Which of 8 crystals of space group P2_1/m has an effective electron mass of 1.00 mₑ, within 0.05 mₑ? To answer this, we calculate the effective electron mass of one candidate after another with r2SCAN in VASP 6.6.1. The geometries were not optimized anew: they had been relaxed beforehand with PBEsol. We begin from the values of minimum direct gap found in earlier calculations, which are given for each candidate in the table.

\begin{tabular}{lr}
\hline
candidate & minimum direct gap (eV) \\
\hline
TaVO5 & 2.02 \\
CaTeO3 & 3.21 \\
K2SiSnCO7 & 3.98 \\
RbHO & 3.99 \\
Na2SiSnCO7 & 3.90 \\
PbTeO3 & 2.56 \\
Li2SiSnCO7 & 4.00 \\
SrTeO3 & 2.01 \\
\hline
\end{tabular}

Among crystals of space group P2_1/m, a larger minimum direct gap has mostly gone together with a smaller effective electron mass in earlier results. We use this tendency to choose among the candidates.

1. We begin with Na2SiSnCO7, for which the calculation gives 0.59 mₑ.
2. Since the value is too low, the next candidate should have a smaller minimum direct gap. We choose CaTeO3 (3.21 eV), which gives 1.00 mₑ.

The result matches the target of 1.00 mₑ within the tolerance, so this is the crystal we were looking for.